The question addressed by these PBE+D3(BJ) calculations in VASP is at which biaxial strain in the (0001) plane the volume per atom of Li2TiWF12 (R-3m) equals 15.91 Å³, within a tolerance of 0.06 Å³. Runs can be performed at -3, -1.5, 0, +1.5 and +3 %, and at no settings in between.

The search begins at -1.5 %, with a result of 15.57 Å³. At this point the result is too low. It is known that stretching a crystal usually gives it more volume. This points the search toward +1.5 %, where the value is 16.23 Å³. According to a straight line through the previous two runs, the target lies at about 0.0 %. At 0 %, the setting closest to this, the calculation gives 15.90 Å³. The result lies within the tolerance, and the search is complete after three runs.